The in-plane stress of Mn3Co2Ni (P4/mmm) is to be brought to -1.7 GPa, within 0.4 GPa, by choosing the biaxial strain in the (001) plane. PET-OMat-S calculations in UPET are used. Runs can be made at -1.6, -0.8, +0.8 and +1.6 % only.

The search starts at +1.6 %. This gives 3.7 GPa. So far the value was too high. The search moved to +0.8 % because more stretching needs more tensile stress. This run gave 1.8 GPa. By a linear estimate, the target lies at about -0.67 %. The run is made at -0.8 %, the nearest possible setting. It yields -1.8 GPa. The result lies within the tolerance. No further runs were needed.